Calculations with r2SCAN, run in GPAW, are used to find the biaxial strain in the (110) plane at which Y3InC (Pm-3m) has a volume per atom of 22.8 Å³ to within 0.1 Å³. Runs can be performed only at -2.4, -1.2, 0, +1.2 and +2.4 %.

The search starts at 0 %, which gives 23.7 Å³. With the result too high and given that stretching a crystal usually gives it more volume, the search moves to -1.2 %: 23.3 Å³. By a linear estimate the target lies at about -2.7 %. The nearest setting is -2.4 %, and it returns 22.8 Å³. The run at -2.4 % gives 22.8 Å³, which meets the target of 22.8 Å³.